At which biaxial strain in the (0001) plane does Ga3InSe3S (P3m1) have a minimum direct gap of 0.750 eV? A deviation of up to 0.040 eV is accepted. The search uses PBEsol calculations run in GPAW 26.7.0. The geometries come from a prior relaxation with PBE+D3(BJ). The set of accessible settings is limited to -2, -1, 0, +1 and +2 %.

The first setting is 0 %. It yields 0.625 eV. The value falls short of the target. One result does not fix the direction. A second run at −2 % yields 1.052 eV. A straight line through the last two runs reaches the target at about −0.6 %. The nearest available setting is −1 %. It gives 0.833 eV. Between −1 % and 0 % there is no further setting. Their results enclose the target of 0.750 eV. Each result is outside the tolerance. The nearest is −1 %. It gives 0.833 eV. The target would be reached at about −0.6 % on a straight line.